We search for the strain along [010] under uniaxial stress that brings the volume per atom of Y4BiAsO4 (C2/m) to 18.488 Å³. The tolerance is 0.010 Å³. All runs use PBEsol in VASP 6.6.1. Calculations can be done for -4.5, -3, -1.5 and 0 % and for no other setting.

At 0 %, the first run yields 18.656 Å³. So far the result is too high. Since stretching a crystal usually gives it more volume, the next run uses -1.5 %. The result is 18.568 Å³. A straight line through the two latest points suggests -2.9 %. Running at -3 %, as close as the settings allow, gives 18.482 Å³. This result meets the target. The search stops after three runs.